### Share of In replaced by Al needed for a target lattice parameter c of In4SbAsP2 (Pm)

The question is at which share of In replaced by Al the lattice parameter c of In4SbAsP2 (Pm) comes to 6.9853 Å, within 0.0200 Å. The runs use PET-OMAD-S in UPET 0.3.1. The choice of setting is limited to 0, 25, 62.5, 87.5 and 100 %.

At 87.5 %, the first run gives 7.0263 Å.

Above the target. One point gives no direction. Second run at 100 %: 6.9836 Å.

This is close enough. The search stops.

Interpolation between the runs puts exactly 6.9853 Å at about 99.5 %.